For SiC (zinc blende), we look for the thickness of a hydrogen-capped film with (110) faces at which the ionisation energy comes to 6.08 eV, allowing a deviation of 0.01 eV. Each run uses PBE0@PBE in GPAW 26.7.0. Structural relaxation was not part of these runs: it had been done before with PBE. Calculations are available only at the following settings: 4.7, 6.2, 7.8 and 9.3 Å.

Starting at 9.3 Å, the calculation yields 6.05 eV. Here the first result is too low, and it came from an extreme setting. That leaves settings on one side only. Taking 6.2 Å next, we obtain 6.14 eV. The target lies between the results at 6.2 Å and 9.3 Å, so we try 7.8 Å, which lies between them. It gives 6.08 eV. We have reached the target of 6.08 eV within the tolerance, so we stop.